r2SCAN calculations in VASP are used to find the share of Sb replaced by Bi at which Sb2S2O (single layer) has a film height of 3.27 Å, to within 0.01 Å. Only the settings 0, 25, 50, 75 and 100 % are open for runs.

First run at 25 %: 3.23 Å. Too low. One run does not show which way to go, so a second run is made at 75 %: 3.33 Å. From a linear estimate, the target lies at about 45 %. Running the nearest setting, 50 %: 3.29 Å. Neither 25 % nor 50 % gives a result within the tolerance, although the target of 3.27 Å lies between them and no setting lies between the two. The nearer result comes from 50 %: 3.29 Å. Interpolating linearly gives roughly 42 % for the setting that would hit the target.